Which of 8 crystals of space group P3m1 has a minimum direct gap of 1.1 eV, to within 0.1 eV? The minimum direct gap is calculated for one candidate at a time, with G0W0@PBE in ABINIT. The crystal structures had been relaxed with PBEsol before these calculations were carried out. The following table gives the known mean atomic mass for each candidate.

| candidate | mean atomic mass (u) |
|---|---|
| MgHgSe2 | 95.71 |
| SrHfS3 | 72.46 |
| InAlSb2 | 96.33 |
| AlGaSbAs | 73.35 |
| TiSiC2 | 24.99 |
| ZnHgS2 | 82.52 |
| CaHfS3 | 62.95 |
| HfSiC2 | 57.65 |

For crystals of space group P3m1, previous calculations suggest that as the mean atomic mass rises, the minimum direct gap tends to fall. We choose the next candidate on that basis.

1. Our first candidate, MgHgSe2, gives 0.7 eV.
2. Too low. A lower mean atomic mass should help, so ZnHgS2 is next, with a mean atomic mass of 82.52 u. It gives 1.1 eV.

As this falls within the tolerance, the search ends with this crystal, after two runs in total.